# A hunt through single layers for a given in-plane Young's modulus

There are 14 single layers to choose from. We want one with an in-plane Young's modulus of 57 N/m, give or take 4 N/m. Each candidate is calculated in turn with GFN1-xTB in tblite 0.8.0.

Earlier calculations give the mean nearest-neighbour distance of each candidate. The table lists them.

```
candidate  mean nearest-neighbour distance (Å)
NbWS4                                    2.420
Ti3SnS8                                  2.357
Si3GeC4                                  1.840
ZrSeS                                    2.577
MoS2                                     2.460
B6PN5                                    1.482
MoSe2                                    2.572
B3P2N                                    1.599
NbWSe4                                   2.512
ZrSe2                                    2.665
W2SeS3                                   2.431
PtSe2                                    2.538
Zr3SnS8                                  2.511
W2Se3S                                   2.470
```

Earlier results give a useful hint, at least for single layers. The mean nearest-neighbour distances and in-plane Young's moduli mostly move in opposite directions. So a candidate with a larger mean nearest-neighbour distance likely has a lower in-plane Young's modulus.

First up is PtSe2, with an in-plane Young's modulus of 46 N/m. Too low. MoS2 has a smaller mean nearest-neighbour distance, namely 2.460 Å, so it comes next. It gives 79 N/m. A linear estimate puts the ideal mean nearest-neighbour distance at about 2.512 Å. Among those left, NbWSe4 is nearest with 2.512 Å. It gives 58 N/m. This is the crystal the search was looking for.